For MnAl2Co (P4/mmm), the biaxial strain in the (110) plane is varied until the maximum atomic spin moment reaches 1.734 μB within 0.010 μB. Each run is a PBEsol calculation in SIESTA. No values are stored for settings other than -2.4, -1.2, 0, +1.2 and +2.4 %.

First, at 0 %: 1.679 μB. Too low so far. A single point cannot tell which way the value moves, so another run is made at +2.4 %, giving 1.808 μB. The last two runs, joined by a straight line, point to about +1.0 %. The nearest setting available is +1.2 %, and it gives 1.736 μB. Since this lies within the tolerance of the target, no further runs are needed.